**HfSiC2 (P3m1): the share of C replaced by P at which a target lattice parameter c is reached**

The lattice parameter c of HfSiC2 (P3m1) is to be brought to 5.3067 Å, within 0.0100 Å, by choice of the share of C replaced by P. Runs at several settings are calculated with PBEsol in VASP. No settings other than 0, 5.56, 8.33 and 16.67 % are accessible for the runs.

First, 5.56 % is tried. This gives 5.4065 Å. This is too high, and with one run it is not yet known which way to go. A second run is made at 16.67 %, giving 5.5741 Å.

The direction was wrong, so the other side is tried at 0 %. This yields 5.3130 Å. Since the tolerance is satisfied, the search stops at this point, after three runs.